At what share of Os replaced by Co does the bulk modulus of AlOs (CsCl type) come to 214.8 GPa, within 3.0 GPa? I answered this with PET-OMAD-S calculations in UPET. Only a fixed set of settings was available for the calculations, namely 0, 25, 50, 75 and 100 %, so the answer has to be one of these.

Starting at 50 % gives a value of 209.0 GPa.
As the value is too low and the right direction is not yet known, the next run was at 100 %. It gives 180.0 GPa.
Going the other way, to 25 %, gives 223.3 GPa.
The search found no setting within the tolerance. The results for 25 % and 50 %, which are neighbours, lie on either side of the target of 214.8 GPa. Of these, 50 % is closer, with 209.0 GPa. By linear interpolation, the target would be reached at about 40 %.